**Selection of a crystal with a target ionisation energy from films with (100) faces**

The question addressed here is which of 10 films with (100) faces has an ionisation energy of 4.622 eV, within 0.070 eV. The ionisation energy is calculated with TPSS in VASP, one candidate at a time. All values refer to crystal structures that had been relaxed with PBE in an earlier step.

The following table lists the band gap of the candidates, taken from earlier calculations.

| candidate | crystal structure | film | band gap (eV) |
|---|---|---|---|
| Ga2AsP(100) | – | 8 Å, As at the surface | 1.65 |
| Al2Ga3SbN6(100) | – | 10 Å, Sb at the surface | 2.29 |
| ZnHg2Te3(100) | Imm2 | 9.1 Å | 0.95 |
| SiGe2(100) | Pmn2_1 | 4.0 Å, H-capped | 2.21 |
| SrSnN2(100) | P4/nmm | 8.0 Å | 0.25 |
| ZnCd2Se3(100) | I-4m2 | 8.5 Å | 1.59 |
| Li3PSe4(100) | I-42m | 14.9 Å | 1.47 |
| SiGe(100) | Pmma | 15.8 Å, H-capped | 0.86 |
| Ta2Nb3N5(100) | C2 | 5.2 Å | 0.15 |
| In5As2P3(100) | I-4m2 | 8.6 Å | 1.08 |

Earlier results for films with (100) faces show that those with a larger band gap mostly have a higher ionisation energy. This guides the choice of candidates.

The first crystal calculated is ZnCd2Se3(100), with the result 5.720 eV. As the value exceeds the target, the next candidate is chosen with a smaller band gap. This is SiGe(100) (0.86 eV), which yields 4.518 eV. A straight line through the last two results puts the target at a band gap of about 0.92 eV. ZnHg2Te3(100) comes nearest among those left, at 0.95 eV. It gives 5.092 eV. After three runs, no crystal satisfying the criterion has been found. The results obtained and the rule that directed the search indicate a band gap in the range from 0.86 eV to 0.95 eV for the wanted crystal. No candidate that has not yet been tried lies in this range. The nearest value recorded is 4.518 eV, for SiGe(100).